# Screening crystals of space group C2/m for a target maximum instantaneous d-shell moment

Candidates from 14 crystals of space group C2/m are calculated one by one with PBEsol+DMFT in w2dynamics 1.1.5 on the bands of Quantum ESPRESSO 7.5 until one has a maximum instantaneous d-shell moment of 1.786 μB within 0.080 μB. Before the calculations, each structure was relaxed with PBEsol. The calculations assume a paramagnet at 600 K. Earlier calculations give the following values of maximum lasting d-shell moment for the candidates.

| candidate | max. lasting moment of a d shell (μB) |
|---|---|
| V2CdO6 | 0.000 |
| VAg4 | 3.309 |
| MgVO2 | 2.859 |
| Cr2CoSe4 | 3.090 |
| Fe2Sb2O7 | 3.857 |
| Nb2Co7 | 0.412 |
| Nb2S5 | 0.073 |
| Hf2Nb4C3 | 0.058 |
| CoNi5 | 1.286 |
| CoCu5 | 1.053 |
| MgVS2 | 2.922 |
| CoPd5 | 1.924 |
| VAu4 | 2.627 |
| MgVSe2 | 2.975 |

For crystals of space group C2/m, earlier results indicate that the maximum instantaneous d-shell moment is mostly larger where the maximum lasting d-shell moment is larger. This guides the choice.

1. For the first candidate, CoPd5, the maximum instantaneous d-shell moment is 2.022 μB.
2. Being too high, the result calls for a smaller maximum lasting d-shell moment. CoNi5, with 1.286 μB, gives 1.754 μB.

The search therefore ends here, with this crystal as the one sought.